Runs with SG4 in VASP are used to find the strain along [100] under uniaxial stress at which Cu2SiS3 (Cmc2_1) reaches a transverse strain of 0.29 %. A deviation of up to 0.06 % is accepted. Calculations are available only at -2, -1, +1 and +2 %.

The search starts at −2 %. The result is 0.61 %. A result that is too high calls for a change of setting. The change is chosen because a crystal that is stretched in one direction usually shrinks across it. +1 % is taken next. It yields −0.30 %. A straight line through the last two runs reaches the target at about −0.9 %. The nearest available setting is −1 %. It gives 0.30 %. This value is close enough to the target. The search is complete.

Below, each run appears as one row. The rows follow the order in which the runs were made.

| strain (%) | transverse strain (%) |
|---|---|
| −2 | 0.61 |
| 1 | −0.30 |
| −1 | 0.30 |